The question: which of 10 crystals that contain silver has a cohesive energy of 3.907 eV/atom, within 0.050 eV/atom? The cohesive energy is calculated with RPA@HF in VASP 6.6.1, for one candidate at a time. Structural relaxation was done first, with HSE06, not with the method used for the values here.

The table below gives the known mean atomic mass of each candidate.

| candidate | structure | mean atomic mass (u) |
|---|---|---|
| AgBS2 | I-42d | 45.7 |
| LiAgB2S4 | I-4 | 33.1 |
| AgGaS2 | P3m1 | 60.4 |
| AlAgO2 | R-3m | 41.7 |
| AlAgS2 | P3m1 | 49.7 |
| GaAgO2 | R-3m | 52.4 |
| LiAgB2O4 | I-4 | 25.1 |
| LiAgB2Se4 | I-4 | 56.5 |
| AgCSN | R3m | 41.5 |
| AgTeCN | R3m | 65.4 |

Earlier results for crystals that contain silver show a pattern. Those with a higher mean atomic mass mostly have a lower cohesive energy. This guides our choice.

1. GaAgO2 comes first. Its cohesive energy is 3.757 eV/atom.
2. This is below the target. Next comes AlAgS2, whose mean atomic mass is lower: 49.7 u. It gives 3.625 eV/atom.
3. So AlAgS2 moved us away from the target. The rule of thumb fails here, and the mean atomic mass is not the whole story. The search goes on. A lower mean atomic mass should bring the value up. So we try AgBS2, at 45.7 u. The result is 3.702 eV/atom.
4. A straight line through the last two results puts the target at a mean atomic mass of about 35.1 u. Of the candidates left, LiAgB2S4 comes nearest, at 33.1 u, and it gave 3.879 eV/atom.

The search ends here. This crystal is the one.